Among 12 crystals of space group Pmn2_1 that contain oxygen, we look for one with a bulk modulus of 94.7 GPa, to within 7.0 GPa. Each candidate is calculated in turn, with SevenNet-0 in SevenNet.

For reference, these are the volumes per atom of the candidates from earlier calculations.

```
candidate   volume per atom (Å³)
MgHgO2                     14.95
PbSO4                      15.69
YTi2CuO6                   11.57
Cs3KP2O6F2                 20.77
TiSiO4                      9.32
KLaC2O6                    14.33
LaYSc2O6                   13.09
CdCu2SiO4                  12.45
TaNbO4                     12.15
MgCuO2                     12.01
TaRuO4                     11.54
TaIrO4                     11.69
```

Earlier results for crystals of space group Pmn2_1 that contain oxygen show that those with a larger volume per atom mostly have a lower bulk modulus. We use this to guide the choice. Our first calculation, for YTi2CuO6, gives 104.5 GPa. Since the result is above the target, we pick TaNbO4, with a larger volume per atom of 12.15 Å³. Result: 194.6 GPa. For TaNbO4, the value went the wrong way despite the rule of thumb. Clearly the volume per atom does not decide everything, and the search continues. Since the result is above the target, we pick PbSO4, with a larger volume per atom of 15.69 Å³. Result: 38.0 GPa. Drawing a straight line through the two latest results, we expect the target near a volume per atom of 14.41 Å³. We take KLaC2O6 (14.33 Å³) and get 40.9 GPa. Too low, so we move to a smaller volume per atom and try CdCu2SiO4 (12.45 Å³), which gives 96.5 GPa. That matches 94.7 GPa within the tolerance, so this crystal is our answer.